Finding a crystal with a wanted formation energy among crystals of three elements

We search 9 crystals of three elements for a formation energy of −1.75 eV/atom, within 0.05 eV/atom. Candidates are calculated one by one with PBEsol in Quantum ESPRESSO.

From earlier calculations, the candidates have these mean nearest-neighbour distances:

| candidate | mean nearest-neighbour distance (Å) |
|---|---|
| Na3SbSe4 (I-43m) | 2.708 |
| TaGaO2 (R-3m) | 2.139 |
| Al2TeC (P-4m2) | 2.179 |
| Al5InN6 (Cm) | 1.906 |
| Ni5Pt3Si4 (P3m1) | 2.345 |
| GePb2S3 (P-3m1) | 2.825 |
| PbTiO3 (cubic perovskite) | 2.121 |
| Li3AsO4 (I4/mmm) | 1.906 |
| Co2Pt3Si10 (I4/mmm) | 2.371 |

In crystals of three elements, a larger mean nearest-neighbour distance tends to come with a higher formation energy. Earlier results show this, and it steers the next pick. The first candidate is PbTiO3. Its formation energy comes out as −2.38 eV/atom. That is too low. So we take a crystal with a larger mean nearest-neighbour distance: Co2Pt3Si10, at 2.371 Å. It gives −0.54 eV/atom. The last two results, joined by a straight line, point to a mean nearest-neighbour distance of about 2.207 Å. Nearest among the remaining crystals is Al2TeC, with 2.179 Å. Its result is −0.02 eV/atom. The result for Al2TeC went the wrong way. The mean nearest-neighbour distance does not fully control the result. The search continues. Since the value is too high, the next candidate has a smaller mean nearest-neighbour distance. That is TaGaO2, with 2.139 Å. Its result is −1.75 eV/atom. This is the crystal we looked for.